Which of 12 films that contain magnesium has a work function of 4.77 eV, within 0.08 eV? We calculate the work function for one candidate at a time, with r2SCAN in the unnamed code.

Here is the mean nearest-neighbour distance of each candidate, as found in earlier calculations.

| candidate | crystal structure | film | mean nearest-neighbour distance (Å) |
|---|---|---|---|
| Li2Mg4CoAu(11-20) | R-3m | 11.3 Å | 2.67 |
| MgAl(11-20) | R-3m | 9.2 Å | 2.86 |
| Mg2Si(311) | antifluorite | 5.7 Å | 2.53 |
| Li2Mg(100) | Cmcm | 12.2 Å | 2.87 |
| MgCuO3(0001) | R-3 | 13.7 Å | 1.91 |
| MgNbPt2(110) | P4/mmm | 4.0 Å | 2.71 |
| CaMg2(10-10) | P6_3/mmc | 10.8 Å | 3.23 |
| Mg3Zn2O5(100) | C2/m | 8.6 Å | 1.97 |
| MgAl2Cu(001) | Cmcm | 10.6 Å | 2.52 |
| MgSc2N(11-20) | P6_3/mmc | 6.4 Å | 2.32 |
| Mg3Cu20Hg2P10(001) | – | 9 Å, Hg at the surface | 2.30 |
| Mg2TaPt3(110) | P4/mmm | 8.1 Å | 2.71 |

We can use a trend from earlier results: in films that contain magnesium, a larger mean nearest-neighbour distance usually comes with a smaller work function.

We start with Mg2TaPt3(110). Its work function comes out as 4.47 eV.

Since the value is too low, the next candidate has a smaller mean nearest-neighbour distance: Mg2Si(311) with 2.53 Å, giving 4.35 eV.

The rule of thumb fails for Mg2Si(311): its result moved away from the target. The mean nearest-neighbour distance is not the whole story, so we go on. Since the value is too low, the next candidate has a smaller mean nearest-neighbour distance: MgSc2N(11-20) with 2.32 Å, giving 3.16 eV.

The result for MgSc2N(11-20) moved away from the target, against the rule of thumb, so mean nearest-neighbour distance is not all that counts. We continue the search. Since the value is too low, the next candidate has a smaller mean nearest-neighbour distance: MgCuO3(0001) with 1.91 Å, giving 7.68 eV.

The last two results give a linear estimate of about 2.17 Å for the mean nearest-neighbour distance. Of the remaining crystals, Mg3Cu20Hg2P10(001), at 2.30 Å, is nearest, and it gives 4.74 eV.

That is close enough to the target of 4.77 eV, so this crystal is the answer.